This search goes through 13 crystals with the Heusler structure to find one with a lattice parameter a of 6.10 Å, within 0.04 Å. The lattice parameter a is calculated for one candidate at a time, using WC in Quantum ESPRESSO. The table below gives the mean atomic mass of each candidate, which is known beforehand.

\begin{tabular}{lr}
\hline
candidate & mean atomic mass (u) \\
\hline
ZrNi2Sn & 81.83 \\
Al2CoCu & 44.11 \\
LiSc2Pt & 72.98 \\
MgScAg2 & 71.25 \\
MgNi2Sn & 65.10 \\
Ni2AgSn & 85.99 \\
CrAlFe2 & 47.67 \\
CsK2P & 60.52 \\
MnNi2Sn & 72.76 \\
ZrRu2Sn & 103.02 \\
Al2CuRh & 55.10 \\
Al2CuAg & 56.34 \\
Sc2ZnIr & 86.88 \\
\hline
\end{tabular}

In earlier results for crystals with the Heusler structure, the crystals with a larger lattice parameter a were mostly the ones with a higher mean atomic mass, so we use the mean atomic mass to guide the search.

First up is CrAlFe2, with a lattice parameter a of 5.60 Å. That is too low. The next candidate, MgNi2Sn, has a higher mean atomic mass (65.10 u) and gives 6.11 Å. So this crystal matches within the tolerance, and the search stops here.